A set band gap sought among crystals of space group R3

Task: find which of 11 crystals of space group R3 had a band gap of 3.09 eV, within 0.10 eV. The band gap was calculated with r2SCAN+rVV10 in VASP, one candidate at a time. The crystal structures had been relaxed with PBE before these calculations.

The mean atomic mass of each candidate was already known:

```
candidate       mean atomic mass (u)
TaNbAg2O6                      58.56
Na2TaNbO6                      41.58
AlGaIn2S6                      51.87
Hf2FeCuO6                      57.24
LaYCr2O6                       42.78
AlGaIn2O6                      42.23
Ba3Mg2HgB3O9F3                 42.60
LuAlGa2S6                      53.38
Al2GaInSe6                     71.23
LuAl2GaS6                      49.10
Ni4Si3Ge                       48.96
```

Earlier results for crystals of space group R3 showed that those with a higher mean atomic mass mostly had a smaller band gap. This guided the choice of candidates.

1. Started with Hf2FeCuO6, which gave 0.24 eV.
2. To bring the value up toward the target, a lower mean atomic mass was tried: Na2TaNbO6, at 41.58 u, which gave 3.12 eV.

Na2TaNbO6 met the target with 3.12 eV, after two runs.